### Identifying a crystal of suitable maximum zone-centre phonon frequency without LO shift among crystals that contain zinc

Among 12 crystals that contain zinc, the aim is to find one whose maximum zone-centre phonon frequency without LO shift equals 617 cm⁻¹ to within 20 cm⁻¹. Candidates are calculated one after another with PBEsol in VASP.

The mean nearest-neighbour distance of the candidates, as obtained in earlier calculations, is summarised in the following table.

| candidate | structure | mean nearest-neighbour distance (Å) |
|---|---|---|
| MgZn3O4 | Pmmm | 2.122 |
| MgZnNF | P3m1 | 1.939 |
| La3Zn | Cu3Au type | 3.429 |
| ZnAlPb | P4mm | 2.767 |
| Zn5Cd3S8 | P3m1 | 2.363 |
| Mg3Zn2O5 | I4/mmm | 2.104 |
| ZnCuS2 | P3m1 | 2.261 |
| Zn2GaAgSe4 | I-42m | 2.447 |
| ZrZn2In | P4/mmm | 2.914 |
| Zn3CdTeS3 | P3m1 | 2.388 |
| Zn2Au | I4/mmm | 2.697 |
| CsZn4P3 | P4/mmm | 2.564 |

Within crystals that contain zinc, earlier results link a larger mean nearest-neighbour distance to a smaller value of maximum zone-centre phonon frequency without LO shift in most cases. The candidates are chosen accordingly.

For Zn2Au, the first candidate, the calculation gives 177 cm⁻¹.

Because the result is too low, MgZnNF is calculated next. Its mean nearest-neighbour distance of 1.939 Å is smaller, and it yields 646 cm⁻¹.

A linear estimate from the last two results puts the target near a mean nearest-neighbour distance of 1.986 Å. The nearest remaining candidate is Mg3Zn2O5 (2.104 Å), which yields 608 cm⁻¹.

The crystal therefore meets the requirement, and no further candidate is examined.